Our question concerns MgSiO3 (Pnma): which strain along [100] under uniaxial stress yields a minimum direct gap of 5.952 eV within 0.010 eV? We proceed by running PBEsol calculations in VASP 6.6.1. Calculations are available only at -0.75, 0, +0.75 and +1.5 %, so the answer has to be one of these settings.

The search opens with a run at 0 %, which gives 5.887 eV. We are below the target, but one result is not enough to fix the direction. A run at +1.5 % gives 5.726 eV. A straight line through the last two runs reaches the target at about -0.61 %. The nearest available setting is -0.75 %, which gives 5.957 eV. This lies within the tolerance, so 5.952 eV counts as reached after three runs in total.